**Finding the biaxial strain in the (0001) plane that gives Ba2H3NO6 (P-62m) a target band gap**

I look for the biaxial strain in the (0001) plane at which the band gap of Ba2H3NO6 (P-62m) comes to 2.53 eV, within 0.02 eV, using WC in SIESTA. The available settings are 0, +1.2, +2.4 and +3.6 %, and I have no runs between them.

The run at 0 % comes first and gives 2.42 eV. The first run uses the setting at one end of the range and gives a value that is too low. Only settings on one side remain, so +1.2 % comes next. It gives 2.53 eV. It meets the target of 2.53 eV within the tolerance, so I made no further runs.